We want to find the thickness of a film with (101) faces at which BaSrH4 (P4/mmm) has a band gap of 1.809 eV, to within 0.070 eV, using PBEsol calculations in Quantum ESPRESSO. The geometries used here come from an earlier relaxation with PBE. Calculations are available only at the following settings: 3.5, 7.1, 10.6 and 14.1 Å.

At 10.6 Å, the first run gives 1.284 eV.

Being below the target, this result calls for a second run to find the trend. At 14.1 Å we obtain 1.060 eV.

The result moved the wrong way, so the next run lies on the other side, at 7.1 Å, and gives 1.790 eV.

The result lies within the tolerance of the target value, so no further runs are needed.